Goal: a density of 8.70 g/cm³, within 0.20 g/cm³, among 9 crystals with the rock-salt structure that contain carbon. Method MACE-MPA-0, program MACE, one crystal per run.

Table of candidates with mean atomic mass, known in advance:

| candidate | mean atomic mass (u) |
|---|---|
| SiC | 20.0 |
| NiC | 35.4 |
| TiC | 29.9 |
| WC | 97.9 |
| VC | 31.5 |
| SnC | 65.4 |
| CrC | 32.0 |
| GeC | 42.3 |
| MoC | 54.0 |

For crystals with the rock-salt structure that contain carbon, earlier results give a trend: where the mean atomic mass is higher, the density is mostly higher. The choice of candidates follows this. First candidate: WC. Density: 15.92 g/cm³. Above target, so lower mean atomic mass next: MoC, mean atomic mass 54.0 u, gives 8.68 g/cm³. This crystal fits. No further candidates checked.